The aim is to identify, among 11 crystals that contain calcium, one with a formation energy of -2.745 eV/atom (within 0.100 eV/atom), calculating candidates one after another with SevenNet-l3i5 in SevenNet 0.13.0.

Listed below is the volume per atom for each candidate, as known from earlier calculations.

```json
[
  {"candidate": "CaNb2PbO6 (P4mm)", "volume per atom (Å³)": 13.5},
  {"candidate": "CaCuSe2 (P4/mmm)", "volume per atom (Å³)": 23.2},
  {"candidate": "Ca3MgO4 (Cmmm)", "volume per atom (Å³)": 13.1},
  {"candidate": "Ca3Ga (Fm-3m)", "volume per atom (Å³)": 30.0},
  {"candidate": "SrCa2As2 (P-3m1)", "volume per atom (Å³)": 31.2},
  {"candidate": "BaCaMn2Bi4 (P4mm)", "volume per atom (Å³)": 30.0},
  {"candidate": "Sr3CaAl6O13 (R3m)", "volume per atom (Å³)": 16.3},
  {"candidate": "Na4CaCS (P-6m2)", "volume per atom (Å³)": 21.6},
  {"candidate": "CaTiAl2O6 (I-42m)", "volume per atom (Å³)": 9.7},
  {"candidate": "CaMgGe (half-Heusler)", "volume per atom (Å³)": 26.2},
  {"candidate": "CaSc2NbO6 (R32)", "volume per atom (Å³)": 12.7}
]
```

For crystals that contain calcium, earlier results indicate that the formation energy is mostly higher where the volume per atom is larger. This relation was used to choose candidates.

Calculation starts with CaSc2NbO6, which gives -2.925 eV/atom.

Since the value is below the target, the next choice is CaNb2PbO6, whose volume per atom is larger at 13.5 Å³. The result is -2.304 eV/atom.

As the value is above the target, Ca3MgO4 is chosen next for its smaller volume per atom of 13.1 Å³, and it gives -2.814 eV/atom.

The search stops with Ca3MgO4, which gives -2.814 eV/atom and so meets the target.